### Crystals of four elements with a prescribed effective hole mass

Which of the 9 crystals of four elements has an effective hole mass of 1.8 mₑ, within 0.1 mₑ, is found by calculating candidates in turn with r2SCAN in VASP 6.6.1. Previous calculations provide the band gap of all candidates. They are collected in the following table.

| candidate | structure | band gap (eV) |
|---|---|---|
| ZrHf2TiO8 | P2/m | 2.718 |
| Zn2CdHg3S6 | P3m1 | 0.598 |
| CsAuC2N2 | R-3 | 3.749 |
| Na2TaNbS6 | R3 | 1.218 |
| Nb2VPO10 | Pm | 1.258 |
| ZrSn2Pb3O9 | Pmm2 | 2.497 |
| YScInN3 | I4mm | 1.071 |
| ScAl2B5As8 | Cm | 0.401 |
| ScTi2AgO6 | I-42m | 1.831 |

In earlier results for crystals of four elements, the band gap and the effective hole mass mostly rise together: a larger band gap, a larger effective hole mass. This trend guides the search among the candidates.

ZrSn2Pb3O9 is calculated first and gives 0.8 mₑ. The last result is too low, so the next candidate has a larger band gap: CsAuC2N2, with 3.749 eV. It gives 1.8 mₑ. This crystal meets the target 1.8 mₑ within the tolerance, so it is the one sought. The search ends after two runs.